Which biaxial strain in the (0001) plane gives Sc2GaInO6 (R3) a band gap of 3.93 eV, within 0.01 eV? Calculations with PBEsol in Quantum ESPRESSO 7.5 will tell us. Here the choice is fixed in advance: a run is possible at -2.25, -1.5, -0.75 and 0 % and at no other setting.

First we try −0.75 %, which gives 3.80 eV.

Since the value is below the target and one run doesn't show the direction, we add a second run at 0 %, which gives 3.71 eV.

A linear estimate from the last two runs points to about −1.83 %. Taking the nearest available setting, −1.5 %, we get 3.88 eV.

From a linear estimate based on the last two runs, the target should be near −1.94 %, so the next run is at −2.25 %, the nearest available, giving 3.94 eV.

So we are within the tolerance of the target and can stop here.